**Degree of spin polarisation near the Fermi level across crystals of three elements**

I used PBE in GPAW 26.7.0 to find which of 8 crystals of three elements reaches a degree of spin polarisation near the Fermi level of 15.89 %. The tolerance was 2.00 %, and each run covered one candidate. Below is the mean atomic mass of each candidate, known before the search.

| candidate | structure | mean atomic mass (u) |
|---|---|---|
| HfVN2 | P-3m1 | 64 |
| VFe2Sn | Ama2 | 70 |
| Al2Ga3Fe5 | C2/m | 54 |
| Mn5Al2Ga3 | C2/m | 54 |
| VWSe4 | Cmmm | 92 |
| Rb2MoCl6 | Fm-3m | 53 |
| CoNiRu | I4mm | 73 |
| VWO4 | Cmmm | 50 |

I went by a trend seen in earlier results for crystals of three elements. Those with a higher mean atomic mass mostly have a lower degree of spin polarisation near the Fermi level.

The search began with Mn5Al2Ga3. That gives 32.49 %. The value is too high. Next came HfVN2, with a higher mean atomic mass of 64 u. That gives 16.51 %. That settles it, after two runs in total.